**Finding the pressure at which Zr2TiO6 (Immm) reaches a set volume per atom**

The task is to find the pressure at which Zr2TiO6 (Immm) has a volume per atom of 10.460 Å³, within 0.010 Å³. The runs use PBE in the unnamed code. The setting must be one of 0, 1.5, 3 and 6 GPa, as no other runs are possible.

A first calculation at 0 GPa yields 10.590 Å³.

The value so far is too high. Since pressure lowers the volume per atom, the next setting is 3 GPa, which gives 10.460 Å³. The search therefore ends here, after two runs, with a result close enough to 10.460 Å³.